The question addressed is which of 13 crystals that contain germanium has a density of 5.67 g/cm³, within 0.10 g/cm³. The density is calculated one candidate at a time with rev-vdW-DF2 in VASP.

For all candidates, the mean atomic mass is known in advance. The values are given in the following table.

| candidate | structure | mean atomic mass (u) |
|---|---|---|
| GeAs2CS5 | P3m1 | 44 |
| Ge4TeSeS2 | Cm | 70 |
| GeS | rock salt | 52 |
| Ti5Ge3Sn3C5 | P3m1 | 55 |
| CuGe2SnO5 | P3m1 | 45 |
| Si4Ge2PbC3 | R3m | 50 |
| NbGe2SbTe5 | P3m1 | 111 |
| SiGeSn2 | R3m | 85 |
| Ge2Pb2TeSe3 | Pm | 116 |
| In2GeTe2S2 | R3m | 89 |
| GeBiSbTe4 | Pm | 131 |
| In3Ge2BiTe8 | Pm | 123 |
| GaGeBi3Te7 | P3m1 | 139 |

The selection is guided by a trend seen in earlier results for crystals that contain germanium: where the mean atomic mass is higher, the density is mostly higher as well.

A first calculation was made for SiGeSn2, giving 4.90 g/cm³. The value is too low. The search moves to a higher mean atomic mass. For NbGe2SbTe5, with 111 u, the result is 6.55 g/cm³. The linear estimate based on the last two results is a mean atomic mass of about 97 u. Since In2GeTe2S2, with 89 u, comes nearest among the remaining candidates, it was chosen, and 5.74 g/cm³ was found. Since this crystal meets the target, it is taken as the result of the search, which required three runs.